Finding the biaxial strain in the (0001) plane that gives MnFe2Ni9 (P-3m1) a chosen density

For MnFe2Ni9 (P-3m1), the density should reach 8.712 g/cm³, give or take 0.020 g/cm³. The setting varied is the biaxial strain in the (0001) plane, and each run uses MEAM in LAMMPS. Runs are available only at the following settings: -1.5, -0.75, 0, +0.75 and +1.5 %.

The search starts at 0 %, which gives 8.539 g/cm³. So far the result is too low. It is known that stretching a crystal usually lowers its density, which points the search toward -0.75 %. That run gives 8.625 g/cm³. A linear estimate from the last two runs points to about -1.51 %. The run is made at -1.5 %, the nearest available setting, and yields 8.711 g/cm³. The result lies within the tolerance, and the search is finished.